Target: a Young's modulus of 84.6 GPa, within 10.0 GPa, among 16 crystals that contain gallium. Each candidate is calculated separately with r2SCAN in the unnamed code. Here is the mean nearest-neighbour distance for each candidate, taken from earlier calculations.

```
candidate       structure  mean nearest-neighbour distance (Å)
YGa2InO6            P-3m1                               1.9898
Ga3BiAs2            I-4m2                               2.5252
AlGa2Cd3Bi3Te3         Cm                               2.7385
Ga2CuAgTeSe3           P1                               2.4750
Sc3AlGaInN6            Cm                               2.1582
GaAs             wurtzite                               2.4513
Al3GaIn2N6           P31m                               1.9363
GaFeCo2           Heusler                               2.4560
GaInSe3               R32                               2.6223
Sc5GaN6             P-6m2                               2.1195
GaAlAs2              P3m1                               2.4537
Ga2GeO5              C2/c                               1.8167
GaNiCu               P3m1                               2.4653
AlGa2InO6           P-3m1                               1.9569
ScGaO3                R3c                               1.9568
GaAlN2               P3m1                               1.9057
```

For crystals that contain gallium, previous results show the Young's modulus is mostly lower where the mean nearest-neighbour distance is larger. We use this to pick the next candidate.

1. I started with ScGaO3, which gives a Young's modulus of 219.0 GPa.
2. The result is above the target, so the next candidate should have a larger mean nearest-neighbour distance. GaAs has 2.4513 Å and comes out at 116.2 GPa.
3. The last two results, joined by a straight line, point to a mean nearest-neighbour distance of about 2.6033 Å. Among the candidates left, GaInSe3 is nearest, with 2.6223 Å, and gives 54.6 GPa.
4. A straight line through the last two results puts the target at a mean nearest-neighbour distance of about 2.5390 Å. Among the remaining candidates, Ga3BiAs2 comes nearest, at 2.5252 Å. It gives 90.3 GPa.

That is the one. Finished after four runs.